For Rh3Si2 (P-3m1), we look for the biaxial strain in the (0001) plane that gives a volume per atom of 13.92 Å³ within 0.02 Å³, using PBEsol calculations in the unnamed code. We restrict the calculations to the settings -2, -1, 0, +1 and +2 %, since the setup admits no others.

We start at 0 % and obtain 13.66 Å³. The current value is too low. Since stretching a crystal usually gives it more volume, the search moves to +2 %, which gives 13.92 Å³. The result meets the target of 13.92 Å³ within the tolerance, so the search stops here.